We look among 15 crystals that contain gallium for one whose band gap is 1.446 eV, to within 0.090 eV. Each candidate is calculated separately with WC in Quantum ESPRESSO 7.5.

The mean atomic mass of every candidate is already known:

| candidate | mean atomic mass (u) |
|---|---|
| KGaHg2 (F-43m) | 127.50 |
| Ga2SeO2 (I4/mmm) | 50.08 |
| Ga2MoO6 (P4_2/mnm) | 36.82 |
| MgGa4CdO8 (F-43m) | 38.83 |
| AlGa2InAs2N2 (P3m1) | 57.39 |
| GaAs (rock salt) | 72.32 |
| NbGa3 (I4/mmm) | 75.52 |
| GaP (zinc blende) | 50.35 |
| GaAlN2 (P-4m2) | 31.18 |
| AlGaBi2 (P-4m2) | 128.67 |
| AlGaCu2O4 (P-3m1) | 35.97 |
| GaAlP2 (P-4m2) | 39.66 |
| Ga3AsP2 (I-4m2) | 57.67 |
| Ga2BSbAs2 (P3m1) | 70.31 |
| GaAlSb2 (P4/mmm) | 85.06 |

Earlier results on crystals that contain gallium link the two properties. Where the mean atomic mass is higher, the band gap is mostly smaller, and this guides which candidate to try. The first run, for AlGaBi2, gives 0.000 eV. Too low, so we go to a lower mean atomic mass: NbGa3 (75.52 u), which gives 0.000 eV. Below target. Next is GaAlN2, with a lower mean atomic mass of 31.18 u. Result: 2.700 eV. Join the last two results with a straight line and the target falls at a mean atomic mass near 51.77 u. We take GaP, with 50.35 u, and get 1.444 eV. That settles it. This crystal is the one looked for.